Picking a crystal by its effective electron mass from crystals that contain germanium

The question is which of 10 crystals that contain germanium has an effective electron mass of 0.39 mₑ, to within 0.01 mₑ. To answer it, we calculate the effective electron mass candidate by candidate, using PBEsol in Quantum ESPRESSO 7.5. The table below lists the band gap for each candidate, taken from earlier calculations.

| candidate | structure | band gap (eV) |
|---|---|---|
| HfSi4GeN8 | I-4 | 2.50 |
| Li2GeO3 | Cmc2_1 | 3.70 |
| Li8SiGeO8 | Amm2 | 4.58 |
| HfTiGe2O6 | P4/mmm | 1.24 |
| Hf2Ge3O10 | C2/m | 1.64 |
| TiGeO4 | Cmmm | 1.25 |
| KSrGeO3F | P-6m2 | 2.76 |
| SiGe5N8 | R-3m | 2.12 |
| ZrGeO4 | Pmma | 2.40 |
| ZrGeO4 | P2/c | 3.40 |

To choose well, we use what earlier results show for crystals that contain germanium, namely that a larger band gap mostly comes with a larger effective electron mass.

We begin with Li8SiGeO8, and the result is 0.64 mₑ.

We are above the target, which points to a smaller band gap. The next candidate is Li2GeO3, with a band gap of 3.70 eV, and it gives 0.52 mₑ.

A straight line through the last two results puts the target at a band gap of about 2.75 eV. Of the crystals left, KSrGeO3F comes nearest, with 2.76 eV, and it gives 0.51 mₑ.

That is too high, so next we try a crystal with a smaller band gap: ZrGeO4 (Pmma), whose band gap is 2.40 eV. It gives 0.41 mₑ.

The value is above the target. We move to a smaller band gap and pick SiGe5N8, with 2.12 eV, which gives 0.40 mₑ.

This crystal matches the target of 0.39 mₑ, so we are done after five runs.